My question here is simple: what pressure brings the mean nearest-neighbour distance of InTe (rock salt) to 3.0551 Å, give or take 0.0030 Å? To find out, I ran PBE+D3 calculations in CP2K. The settings available to me were limited to 0, 1, 2, 3 and 4 GPa.

I began with 0 GPa, which gives 3.1273 Å. So far the value was too high. It is well established that pressure usually brings the atoms closer together, so the next setting to try was 2 GPa, and it gave 3.0842 Å. Drawing a straight line through the last two results, I expect the target near 3.4 GPa. I ran the closest available setting, 3 GPa, and got 3.0658 Å. The linear estimate from the last two runs is about 3.6 GPa. The nearest setting I can use is 4 GPa, which gives 3.0489 Å. No available setting meets the target of 3.0551 Å within the tolerance. It sits between the results for 3 GPa and 4 GPa, which are neighbours, and the nearer one is 4 GPa at 3.0489 Å. Interpolating linearly between the two puts the target at about 3.6 GPa.